The aim is to establish, by PBEsol calculations in VASP 6.6.1, the biaxial strain in the (001) plane at which the band gap of Al4Ga2As3P3 (Pm) equals 1.015 eV to within 0.008 eV. Calculations can only be run at the following settings: -1.5, -1, -0.5 and 0 %.

We began at 0 %, which gives 1.173 eV.

Because the first setting was at the edge of the range and its value was too high, the remaining settings all lie in one direction. −0.5 % follows and returns 1.129 eV.

A straight line through the last two runs reaches the target at about −1.80 %. The nearest available setting is −1.5 %, which gives 1.013 eV.

The result is within tolerance of the target of 1.015 eV, and the search closes here.

All calculations referred to above are set out below in the order performed.

| strain (%) | band gap (eV) |
|---|---|
| 0 | 1.173 |
| −0.5 | 1.129 |
| −1.5 | 1.013 |